At which biaxial strain in the (001) plane does the mean nearest-neighbour distance of Ru2Ge3 (P-4c2) come to 2.3871 Å, within 0.0010 Å? Calculations with LDA in VASP are used to answer this. Calculations are available only at the following settings: -0.75, 0, +0.75 and +1.5 %.

At -0.75 %, the first run yields 2.3813 Å. It is known that stretching a crystal usually moves its atoms apart. As the value was too low, the search moved to +0.75 %, and the result was 2.3937 Å. The linear estimate from the last two runs is about -0.05 %. The run is made at 0 %, the nearest available setting, and gives 2.3872 Å. This meets the target within the tolerance. In total, three runs were needed.

The table below lists all runs described above, in the order in which they were made.

```
strain (%)  mean nearest-neighbour distance (Å)
-0.75                                    2.3813
0.75                                     2.3937
0                                        2.3872
```